At what biaxial strain in the (0001) plane is the band gap of CaMg2Bi2 (P-3m1) equal to 1.20 eV, within 0.02 eV? We answer with HSE06@PBE runs in GPAW 26.7.0. Structures: relaxed with PBEsol before the calculations reported here. The available settings are limited to -0.5, 0, +0.5 and +1 %.

A first run at 0 % yields 1.17 eV. One run below the target fixes no direction, so a second is made at +1 %, giving 1.02 eV. The last step led away from the target. At −0.5 %, the other side, the result is 1.25 eV. Neither −0.5 % nor 0 % is within the tolerance, although 1.20 eV lies between their results. Of the two, 0 % is closer, with 1.17 eV. Straight-line interpolation puts the target at about −0.19 %.